### Finding the biaxial strain in the (001) plane that gives La4Y2O9 (C2/m) the volume per atom we want

At which biaxial strain in the (001) plane does La4Y2O9 (C2/m) reach a volume per atom of 15.680 Å³, within 0.010 Å³? We answer that by running PBE calculations in GPAW 26.7.0. We can only run it at -0.8, 0, +0.8 and +1.6 %, so those are the settings to pick from.

The first run, at +0.8 %, gives 15.825 Å³. So far the result is too high. The physics helps here: stretching a crystal usually gives it more volume. Following that, we pick 0 %, which comes out at 15.753 Å³. The linear estimate from the last two runs puts the target at about -0.81 %. At -0.8 %, the nearest option, we get 15.681 Å³. That lands inside the tolerance around the target of 15.680 Å³, so we stop.